Finding the pressure that gives GeO2 (Pa-3) a chosen volume per atom

The aim here is to find the pressure at which the volume per atom of GeO2 (Pa-3) reaches 8.60 Å³, to within 0.02 Å³. This was done with calculations using rigid-ion Morse in LAMMPS. It should be said that runs could only be carried out at 0, 3, 6 and 12 GPa, and no intermediate settings were considered.

I started at 0 GPa, which gives 8.93 Å³. It is known that pressure lowers the volume per atom. As the result up to this point was too high, this pointed towards 3 GPa, which gave 8.84 Å³. A linear estimate based on the last two runs gives about 11.0 GPa. The nearest available setting is 12 GPa, and there the result is 8.60 Å³. This is close enough to 8.60 Å³ to meet the tolerance, and so the search ended.

The following table brings together all of the runs, listed in the order they were completed.

```
pressure (GPa)  volume per atom (Å³)
0                               8.93
3                               8.84
12                              8.60
```